The mean nearest-neighbour distance of IrMoO5 (Amm2) as a function of biaxial strain in the (001) plane

I looked for the biaxial strain in the (001) plane at which IrMoO5 (Amm2) has a mean nearest-neighbour distance of 1.855 Å, allowing 0.003 Å either way, and used PBEsol in VASP 6.6.1 for every run. The settings are limited to -2.4, -1.2, 0, +1.2 and +2.4 %, so any run has to use one of them.

I began with a run at 0 % and got 1.882 Å. The current value is too high. Stretching a crystal usually moves its atoms apart, so I chose −2.4 % as the next setting. It gave 1.853 Å. Since this lies within the tolerance, no further runs were needed. The search took two runs in total.